**Volume per atom of CuAuSb (Pmm2) as a function of biaxial strain in the (001) plane**

Which biaxial strain in the (001) plane gives CuAuSb (Pmm2) a volume per atom of 18.10 Å³, within 0.01 Å³? Runs with PET-OMAD-S in UPET settle it. Runs are possible only at the following settings: -1.5, -1, -0.5 and 0 %.

At −1.5 % the result is 18.03 Å³. So far the result is too low. Because stretching a crystal usually gives it more volume, the search moves to −1 %, which gives 18.06 Å³. A straight line through the last two runs reaches the target at about −0.33 %. The nearest available setting is −0.5 %, which gives 18.10 Å³. This meets the target of 18.10 Å³ within the tolerance, and the search ends after three runs.